Goal: a mean nearest-neighbour distance of 3.020 Å for PbSe (rock salt), within 0.005 Å, by choosing the strain along [001] under uniaxial stress. Method: PBEsol, run in ABINIT. Runs are available only at -3, -2, -1 and 0 %.

The search starts at 0 %, which gives 3.052 Å. At this point the value is too high. A known fact helps here: stretching a crystal usually moves its atoms apart. It points the search toward −1 %. The value for −1 % is 3.022 Å. The result is close enough to 3.020 Å. The search is complete after two runs.